**Screening crystals of the CsCl type for a wanted density**

Which of these 13 crystals of the CsCl type has a density of 6.26 g/cm³, give or take 0.30 g/cm³? We go through them one by one, computing the density with RPBE in VASP 6.6.1.

Each candidate's mean atomic mass is already available, as listed here:

```
candidate	mean atomic mass (u)
AlIr	109.6
InCu	89.2
ZrOs	140.7
AlRh	64.9
MnZn	60.2
ZnAu	131.2
AlCo	43.0
PtSi	111.6
RuSi	64.6
NiSi	43.4
GaRu	85.4
GaIr	131.0
GaCo	64.3
```

We lean on earlier results for crystals of the CsCl type here, which show that those with a higher mean atomic mass mostly also have a higher density. The first calculation is for RuSi, and the result is 8.37 g/cm³. The result is too high, so a crystal with a lower mean atomic mass comes next: AlCo, with a mean atomic mass of 43.0 u. It gives 6.02 g/cm³. With that result, close to 6.26 g/cm³, this crystal is the one the search was looking for.